We seek, among 11 crystals that contain boron, one with an effective electron mass of 2.851 mₑ (tolerance 0.100 mₑ). Candidates are calculated one by one with PBE in VASP 6.6.1. All structures were first relaxed using PBEsol.

The candidates and their band gaps, as found in earlier calculations, are given in the table.

| candidate | band gap (eV) |
|---|---|
| GaBP2 (P3m1) | 0.32 |
| B3P2N (Cmc2_1) | 1.69 |
| Ga2B3P5 (Imm2) | 0.38 |
| Mg2VBO6 (R3) | 2.93 |
| InBN2 (R3m) | 0.86 |
| GaIn2BN4 (Pm) | 0.76 |
| ScB4N5 (R3m) | 1.37 |
| Al2GaBN4 (I-42m) | 3.10 |
| Sr2MgB2S6 (C2/m) | 1.59 |
| Sr2MgB2Se6 (C2/m) | 1.02 |
| Sc3AlBN5 (Cm) | 0.76 |

Earlier results suggest that, for crystals that contain boron, a larger band gap usually comes with a larger effective electron mass, so we choose accordingly.

Starting with Sr2MgB2Se6, the calculated effective electron mass is 0.601 mₑ.

The value is too low. Moving to a larger band gap, Mg2VBO6 (2.93 eV) gives 2.886 mₑ.

This crystal therefore meets the requirement, which ends the search.